The goal is a volume per atom of 22.82 Å³, within 0.20 Å³, among 9 crystals that contain selenium. The candidates are calculated one by one with LDA in VASP 6.6.1. The following table lists the mean atomic mass of all candidates, which is already available.

\begin{tabular}{lrr}
\hline
candidate & structure & mean atomic mass (u) \\
\hline
Bi4Sb4Te10SeS & P1 & 135 \\
Sn2SeS3 & Cm & 69 \\
Hg2GeSe4 & Ama2 & 113 \\
MgZnSeS & P4/mmm & 50 \\
ZnCd3TeSe3 & R3m & 96 \\
ZnCdSeS & P3m1 & 72 \\
Mg5Te3Se2 & R-3m & 66 \\
ZnHgSe2 & P-4m2 & 106 \\
HfSe2 & CdI2 type & 112 \\
\hline
\end{tabular}

Among crystals that contain selenium, a higher mean atomic mass has mostly gone together with a larger volume per atom in earlier results. We use this to choose the next candidate.

The search begins with Sn2SeS3, at 22.57 Å³. Because the result is too low, we choose ZnCd3TeSe3 next, whose mean atomic mass of 96 u is higher. Its value is 27.18 Å³. From a straight line through the previous two points, the target should correspond to a mean atomic mass near 70 u. ZnCdSeS, with 72 u, is the closest candidate left and comes out at 22.86 Å³. Since the result agrees with the target value, 22.82 Å³, within the tolerance, this is the crystal we wanted.